**Finding the biaxial strain in the (010) plane that gives Ni3Au (Imm2) the density I want**

The question is at which biaxial strain in the (010) plane the density of Ni3Au (Imm2) reaches 12.563 g/cm³, within 0.010 g/cm³, and PBEsol calculations in VASP are used to find it. We can run the calculation at 0, +0.5, +1 and +1.5 % and at no other setting.

At 0 %, the first result is 12.712 g/cm³. At this point the result is too high. We know that stretching a crystal usually lowers its density, so the search moves to +1 %, and that run gives 12.566 g/cm³. That meets the target within the tolerance, so we can stop here.